# Matching a wanted maximum gap near the Fermi level within germanium-doped crystals

The task is to pick out, from 11 germanium-doped crystals, one with a maximum gap near the Fermi level of 1.4 eV within 0.1 eV. The candidates are calculated singly with r2SCAN+rVV10 in the unnamed plane-wave code.

Here is the distance to the site's neighbours of every candidate, as found in earlier calculations.

```
candidate   crystal structure                      defect  mean distance to neighbours (Å)
Cu2ZnSnS4                 I-4  Ge-doped, cell of 32 atoms                             2.56
AlPO4                     I-4  Ge-doped, cell of 30 atoms                             1.92
ZnTe                 wurtzite  Ge-doped, cell of 36 atoms                             2.85
Ga3In4AsP6                 Cm  Ge-doped, cell of 28 atoms                             2.51
ScGa2InO6               P-3m1  Ge-doped, cell of 30 atoms                             1.87
Cd2SnO4                  Pbam  Ge-doped, cell of 28 atoms                             1.94
ZrSiO4               I4_1/amd  Ge-doped, cell of 36 atoms                             1.72
Bi4Sb2Te9                C2/m  Ge-doped, cell of 30 atoms                             3.04
ScAlBi2O6                  R3  Ge-doped, cell of 30 atoms                             2.20
Cd2Si2As3P                 C2  Ge-doped, cell of 32 atoms                             2.49
ZnGaNO                 Pca2_1  Ge-doped, cell of 32 atoms                             1.86
```

In earlier results for germanium-doped crystals, those with a larger distance to the site's neighbours have tended to show a smaller maximum gap near the Fermi level, and we use that to choose the next candidate.

First up is Ge-doped Ga3In4AsP6, with a maximum gap near the Fermi level of 1.1 eV.

Too low. Going to a smaller distance to the site's neighbours, we tried Ge-doped ScAlBi2O6 (2.20 Å) and got 1.4 eV.

That matches the target of 1.4 eV, so this crystal is our answer and the search is done.